### A screen of crystals of space group P3m1 for a chosen electronic permittivity

The goal is an electronic permittivity of 7.4, within 0.3, among 14 crystals of space group P3m1. Each candidate is calculated in turn, using PBEsol in VASP 6.6.1.

Below, each candidate is listed with its band gap from earlier calculations.

| candidate | band gap (eV) |
|---|---|
| SiC5 | 1.01 |
| Ca2AsCl | 1.68 |
| MgZn2S3 | 2.26 |
| Ca2Zn2SeS3 | 1.44 |
| ScB3N4 | 1.46 |
| Ca2AsBr | 1.77 |
| K3NaTeSO8 | 2.54 |
| MgBeSe2 | 2.55 |
| MgZn3Se4 | 1.39 |
| YAl2InN4 | 1.31 |
| Mg3AsP | 1.01 |
| TiZnN2 | 1.02 |
| Mg4SiSnO8 | 2.93 |
| YScGaN3 | 0.71 |

Earlier results for crystals of space group P3m1 show that those with a larger band gap mostly have a lower electronic permittivity. This guides the choice of candidates.

1. First up is MgBeSe2: 5.5.
2. Too low. Moving to a smaller band gap, we try MgZn2S3 (2.26 eV) and get 5.4.
3. The result of MgZn2S3 moved away from the target, against the rule of thumb, so band gap is not all that counts. The search continues. With the result too low, we turn to Ca2AsCl, which has a smaller band gap (1.68 eV). Result: 5.2.
4. This run on Ca2AsCl went the wrong way, showing that band gap is not the only factor. We continue the search. Since the result falls short, the next pick has a smaller band gap: TiZnN2 at 1.02 eV, yielding 12.3.
5. The linear estimate from the last two results is a band gap of about 1.48 eV. ScB3N4, with 1.46 eV, is nearest among those left and gives 7.2.

The search is therefore over: this crystal meets 7.4.